Sought: the share of Te replaced by S at which the maximum zone-centre vibration frequency of ZnTe (zinc blende) reaches 187 cm⁻¹, within 7 cm⁻¹. This is answered by calculations with PBEsol in VASP. The available settings are limited to 0, 25, 50, 75 and 100 %.

The first run is made at 25 %. Result: 261 cm⁻¹. The value is too high, and the direction to go is not yet clear. A second run at 50 % gives 273 cm⁻¹. Since the last step led away from the target, the search turns back. At 0 %, the result is 184 cm⁻¹. The target is reached within the tolerance, and the search is stopped. Interpolation between runs puts exactly 187 cm⁻¹ at about 1.0 %.